**Screening crystals of space group Aem2 by formation energy**

Our target is a formation energy of -0.8608 eV/atom, within 0.0300 eV/atom, among 13 crystals of space group Aem2. The formation energy is calculated one crystal at a time with PET-OMAD-S in UPET.

We start from known values. Earlier calculations give the following mean nearest-neighbour distances:

| candidate | mean nearest-neighbour distance (Å) |
|---|---|
| Al2GaInN4 | 1.931 |
| CdSiAs2 | 2.405 |
| ZnAl2Se4 | 2.393 |
| CdCu2SnSe4 | 2.423 |
| CdSnAs2 | 2.601 |
| CdPbAs2 | 2.637 |
| AlGaInBiSb4 | 2.739 |
| Ti2Si3Ge | 2.618 |
| ZnAu2SnSe4 | 2.488 |
| Hg2GeSe4 | 2.479 |
| Li2HgSiSe4 | 2.378 |
| MgGa2SiAs4 | 2.410 |
| CdGeAs2 | 2.464 |

Among crystals of space group Aem2, a larger mean nearest-neighbour distance mostly goes with a higher formation energy, according to earlier results. That helps us pick the next candidate.

We begin with CdGeAs2, which gives -0.0280 eV/atom.

The value is too high. Going to a smaller mean nearest-neighbour distance, the next candidate is Al2GaInN4 at 1.931 Å, giving -0.8583 eV/atom.

Close enough to -0.8608 eV/atom. This crystal is the one we were after.